Candidates for a given longitudinal speed of sound among crystals of two elements

It is to be found which of 13 crystals of two elements reaches a longitudinal speed of sound of 7.629 km/s to within 0.200 km/s. For this, PBEsol+D3(BJ) calculations in GPAW are run on one candidate at a time. Below, the candidates are listed together with their volume per atom, known from earlier calculations.

| candidate | volume per atom (Å³) |
|---|---|
| CaHg (CsCl type) | 24.49 |
| ZnO (rock salt) | 9.51 |
| Li2S (P6_3/mmc) | 14.75 |
| LiH (rock salt) | 7.48 |
| AlAs (wurtzite) | 22.35 |
| GaSb (zinc blende) | 27.60 |
| SrHg (CsCl type) | 28.62 |
| Al2Au (antifluorite) | 17.59 |
| GaAs (wurtzite) | 22.37 |
| Li2S (Pnma) | 13.42 |
| Li2S (antifluorite) | 14.56 |
| GaN (zinc blende) | 11.68 |
| GaBi (zinc blende) | 30.52 |

The selection is guided by a trend seen in earlier results for crystals of two elements: where the volume per atom is larger, the longitudinal speed of sound is mostly lower. A first calculation was made for GaBi, giving 3.176 km/s. To bring the result up, a candidate with a smaller volume per atom is needed. The next calculation is for Li2S (P6_3/mmc), with a volume per atom of 14.75 Å³, and gives 6.892 km/s. Drawing a straight line through the last two results gives a volume per atom of about 11.62 Å³ for the target. Among those left, GaN (11.68 Å³) is nearest, and it yielded 7.542 km/s. This crystal is therefore taken to be the one sought, and the search is concluded after three runs.